We search 12 films that contain indium for one with an ionisation energy of 5.61 eV within 0.06 eV, calculating ionisation energy with PBEsol in GPAW 26.7.0 for one candidate at a time. Crystal structures were relaxed beforehand with PBE.

Previously calculated band gaps for all candidates are as follows.

| candidate | crystal structure | film | band gap (eV) |
|---|---|---|---|
| Ga3InP4(11-20) | P3m1 | 9.9 Å | 1.5 |
| GaInN2(100) | Pmn2_1 | 5.1 Å | 0.5 |
| AlInSbAs(11-20) | R3m | 4.4 Å | 1.4 |
| GaIn2SbP2(11-20) | P3m1 | 8.5 Å | 1.0 |
| InCuSe2(110) | I-42d | 4.2 Å | 1.2 |
| InSb(110) | – | 12 Å, Sb at the surface | 0.5 |
| Sc2InN3(10-10) | P-3m1 | 8.5 Å | 0.3 |
| AlGaInP3(010) | Imm2 | 4.0 Å | 1.7 |
| InAuSb2(11-20) | R3m | 6.8 Å | 0.2 |
| InGaZnO4(11-20) | R3m | 5.0 Å | 1.0 |
| AlIn2N3(100) | – | 10 Å, In at the surface | 0.8 |
| AlGaInAs3(010) | Imm2 | 6.2 Å | 0.3 |

Among films that contain indium, previous calculations indicate that those with a larger band gap mostly have a higher ionisation energy, which is used to select the next candidate.

Initial candidate: Ga3InP4(11-20), with 5.35 eV. The result is too low. Next is a crystal with a larger band gap: AlGaInP3(010), with 1.7 eV. It gives 5.57 eV. The crystal therefore matches the target of 5.61 eV within tolerance, after two runs.